## How to pick, from crystals of space group Pmm2, a crystal with a chosen minimum direct gap

Our question: among 11 crystals of space group Pmm2, which one has a minimum direct gap of 1.605 eV, to within 0.090 eV? Each candidate is calculated separately with PBE in GPAW 26.7.0.

The table below lists the formation energy of each candidate, taken from earlier calculations.

| candidate | formation energy (eV/atom) |
|---|---|
| MgCd2HgSe4 | -0.685 |
| MgZn2O3 | -1.812 |
| TaSn2BiO6 | -1.629 |
| KYSO | -2.091 |
| ZrHf3Se8 | -1.038 |
| ZrHf3O8 | -3.414 |
| ZrHf3S8 | -1.325 |
| BaTiH2Se2 | -0.849 |
| RbLuTeSe | -1.255 |
| Sr2ZrSnO6 | -2.726 |
| SnHClO | -0.948 |

When we look at earlier results for crystals of space group Pmm2, a higher formation energy tends to go with a smaller minimum direct gap. That gives us a sensible way to choose.

The first candidate is ZrHf3O8, and its minimum direct gap comes out as 4.496 eV. The result is above the target. Following the rule of thumb, we move to a higher formation energy and choose ZrHf3S8 (-1.325 eV/atom), which gives 0.837 eV. If the formation energy and the result were linked by a straight line, the target would sit at about -1.763 eV/atom. We choose MgZn2O3, whose formation energy of -1.812 eV/atom is closest, and get 1.312 eV. A linear estimate from the last two results suggests a formation energy of about -2.112 eV/atom. Among the crystals still left, KYSO is nearest, at -2.091 eV/atom. Its result is 1.646 eV. This is within the tolerance of the target, so this crystal is the one we were looking for.